Using r2SCAN in the unnamed plane-wave code, the band gap is calculated for one candidate after another, in order to find which of 11 crystals that contain sodium reaches 0.6 eV within 0.1 eV. Earlier calculations give the following values of volume per atom for the candidates.

| candidate | structure | volume per atom (Å³) |
|---|---|---|
| Na2TaNbO6 | P4/mmm | 12.291 |
| NaLi2C3 | Imm2 | 14.438 |
| NaMgAs | P4/nmm | 22.881 |
| NaSc2AgTe3Se | P4/mmm | 25.390 |
| Na3Ag2Cl5 | Immm | 21.699 |
| Na6S5O | P31m | 21.014 |
| Na2MoO4 | Cmcm | 14.850 |
| NaLi2Lu3Rh3Sb3 | Imm2 | 17.922 |
| NaLiCu2O2 | Immm | 13.337 |
| Na2SrCdSb2 | Pmc2_1 | 29.570 |
| RbNaCuBr4 | I-4m2 | 36.458 |

The choice is guided by earlier results for crystals that contain sodium: where the volume per atom is larger, the band gap mostly takes a smaller value. The search begins with NaMgAs. Its band gap is calculated to be 1.7 eV. To lower the result, the search moves to a larger volume per atom: Na2SrCdSb2, with 29.570 Å³, gives 0.6 eV. The result matches the target of 0.6 eV within the tolerance, so this crystal is the one looked for, found after two runs.